### Search across crystals of three elements for a given band gap

Which of the 10 crystals of three elements has a band gap of 6.221 eV, to within 0.200 eV? The band gap is calculated for one candidate at a time with G0W0@PBE in VASP 6.6.1. The crystal structures were relaxed beforehand with PBE+D3(BJ). The mean atomic mass of each candidate is already known and is listed below.

```
candidate  structure  mean atomic mass (u)
Mg2BrCl3        P3m1                 39.14
GaInTe2        P-6m2                109.94
Hf3Se2S4        P3m1                 91.29
Mo4TeSe7          Pm                 88.68
Al2SeS        P2_1/m                 41.25
PtSnS4          C2/m                 73.67
AlGaCl6           C2                 38.68
Sn3Se4S2          R3                 81.79
ZrTiS6            Pm                 41.43
LiCuBr2        P-4m2                 57.57
```

The search draws on a trend seen in earlier results for crystals of three elements, where a higher mean atomic mass mostly comes with a smaller band gap.

For the first candidate, ZrTiS6, the result is 1.477 eV.

The result lies below the target. We therefore move to a lower mean atomic mass and try AlGaCl6 (38.68 u), which gives 6.211 eV.

As this falls within the tolerance, the search ends with this crystal after two runs.